### The thickness of a film with (11-20) faces at which Ga2AsN (P3m1) reaches a chosen band gap

The question is which thickness of a film with (11-20) faces gives Ga2AsN (P3m1) a band gap of 2.081 eV, to within 0.090 eV, and it is answered by PBEsol calculations in the unnamed plane-wave code. Here the available settings are 3.6, 5.4, 7.2 and 9 Å, and results exist for no others.

The first run, at 9 Å, gives 0.243 eV.

We started at one end of the available settings, and the value there is too low. Only the settings on the opposite side can help, so the next run uses 5.4 Å and yields 0.771 eV.

The value moved the right way but not far enough. A run further on, at 3.6 Å, gives 2.060 eV.

Since this lies within the tolerance of the target value, we stop here, having made three runs in total.